Which of 13 crystals that contain oxygen has an elastic constant C11 of 116.9 GPa, within 10.0 GPa? We calculate the elastic constant C11 one candidate at a time with MACE-MPA-0 in MACE.

For each candidate, the formation energy from earlier calculations is listed here.

| candidate | structure | formation energy (eV/atom) |
|---|---|---|
| KHgAs3O6 | R3 | -1.265 |
| GaPO4 | I-4 | -2.314 |
| CsYHf2O6 | P4/mmm | -3.251 |
| Zr2CO | R-3m | -1.845 |
| HfSi2SnO8 | I-4m2 | -2.790 |
| Al3BiO6 | R3 | -2.587 |
| Mg2ZnCdO4 | P4/mmm | -1.959 |
| MgHfO3 | R-3 | -3.333 |
| ZrTiPb2O6 | P4/mmm | -2.475 |
| RbLaAu4O8 | I-4 | -1.084 |
| BaSrCuTeO2 | P4/mmm | -1.801 |
| BaSr2CaSb2O | I4mm | -1.591 |
| MgSc2PbO6 | P-6m2 | -2.496 |

Earlier results for crystals that contain oxygen point to a trend. A higher formation energy mostly comes with a lower elastic constant C11, so we pick candidates accordingly.

For BaSr2CaSb2O, the first crystal calculated, the elastic constant C11 is 72.3 GPa. That's too low, so next is a crystal with a lower formation energy: Zr2CO, at -1.845 eV/atom. It gives 357.4 GPa. Drawing a straight line through the two latest results gives a formation energy of about -1.631 eV/atom. We take BaSrCuTeO2, at -1.801 eV/atom the closest of those left, and get 121.0 GPa. The value is within the tolerance, so the search ends with this crystal after three runs.